### Finding the biaxial strain in the (0001) plane that gives InNi2SbO6 (R3) a target density

The question here is at which biaxial strain in the (0001) plane the density of InNi2SbO6 (R3) reaches 6.463 g/cm³, within 0.010 g/cm³, and we answer it with MACE-MPA-0 calculations in MACE 0.3.16. Runs are only possible at the following settings: -2, -1, 0, +1 and +2 %.

At 0 %, the first calculation yields 6.528 g/cm³. Our current value is too high. Physics points the way here: stretching a crystal usually lowers its density. Following that, we moved to +1 % and obtained 6.457 g/cm³. The result is within the tolerance, which completes the search after two runs. Interpolated between the runs, the setting for exactly 6.463 g/cm³ comes out at about +0.92 %.